For LaAlO3 (R-3c), the aim is a minimum direct gap of 3.687 eV, within 0.008 eV, and the quantity to be varied is the shear strain between [1-100] and [11-20]. The calculations were carried out at the PBEsol+D3(BJ) level in Quantum ESPRESSO. Calculations are, however, available only at 0, +0.75, +1.5 and +2.25 %, so the answer must be drawn from these settings alone.

Starting at 0 %, one obtains 3.945 eV.

+0.75 % is taken next, because the first run, made at the outermost setting, returned a value that was too high and so left only one direction open. The value at +0.75 % is 3.764 eV.

Continuing in the same direction to +1.5 %, one obtains 3.709 eV.

The direction was correct and the distance insufficient. A run at +2.25 %, further along, gives 3.670 eV.

No setting meets the requirement. The target of 3.687 eV lies between the results for +1.5 % and +2.25 %, which are neighbouring settings, but neither result is within the tolerance. The closer of the two is +2.25 %, with 3.670 eV. Linear interpolation between them reaches the target at about +1.92 %.

For reference, every run is gathered in the following table, arranged in the order in which it was made.

| strain (%) | minimum direct gap (eV) |
|---|---|
| 0 | 3.945 |
| 0.75 | 3.764 |
| 1.5 | 3.709 |
| 2.25 | 3.670 |